Target density of BaHf2SnO6 (Pmm2): scan in biaxial strain in the (001) plane

Calculations with VASP 6.6.1 at the PBEsol level are used to find the biaxial strain in the (001) plane at which BaHf2SnO6 (Pmm2) has a density of 8.144 g/cm³ ± 0.010 g/cm³. Runs exist for -0.8, 0, +0.8 and +1.6 % only. Other settings are not covered.

At 0 %, the first calculation yields 8.328 g/cm³. Value so far: too high. Physically, stretching a crystal usually lowers its density. The search therefore moves to +1.6 %, with the result 8.149 g/cm³. This is within the tolerance, and the search ends.